I look for the share of As replaced by P that gives AlAs (rock salt) a lattice parameter a of 5.2766 Å, within 0.0100 Å. Method: PET-OMat-S, run in UPET 0.3.1. My choice is limited to 0, 25, 50, 75 and 100 %.

I start at 0 %. It gives 5.3082 Å. Since the first run sat at an extreme setting and gave too high a value, only one direction is left to search. The next run used 50 %. It gave 5.1945 Å.

A linear estimate gives about 14 %. I take 25 %, the nearest setting, and get 5.2462 Å. The results for 0 % and 25 % lie on either side of 5.2766 Å, and these two settings are neighbours. Both are outside the tolerance, so the search stops here. 25 % comes closest, with 5.2462 Å. A linear estimate gives 13 % for the target.